Search among crystals of space group Cmmm for a chosen volume per atom

We searched 12 crystals of space group Cmmm for one with a volume per atom of 10.79 Å³, to within 0.20 Å³. Candidates were calculated one after the other with r2SCAN in VASP 6.6.1. For all candidates, the mean atomic mass is already known. The values are given in the following table.

\begin{tabular}{lr}
\hline
candidate & mean atomic mass (u) \\
\hline
Hf4CN3 & 96 \\
Mg3HgO4 & 42 \\
ZnFe5 & 57 \\
WMoO6 & 47 \\
ZrHf2SiO8 & 50 \\
HfNb7N8 & 59 \\
HgPt3O6 & 88 \\
LaCu2Pt3 & 142 \\
TiMo & 72 \\
Sc2AlInN4 & 36 \\
Ti2AlGa & 48 \\
TaNb2W3 & 153 \\
\hline
\end{tabular}

In earlier results for crystals of space group Cmmm, the mean atomic mass and the volume per atom mostly rise together, so that a higher mean atomic mass goes with a larger volume per atom. We use this to pick candidates.

A first calculation for ZrHf2SiO8 gives 11.26 Å³.

Since the result is too high, we moved to a lower mean atomic mass and calculated Mg3HgO4 (42 u), obtaining 10.74 Å³.

The search is complete: this is the crystal being looked for.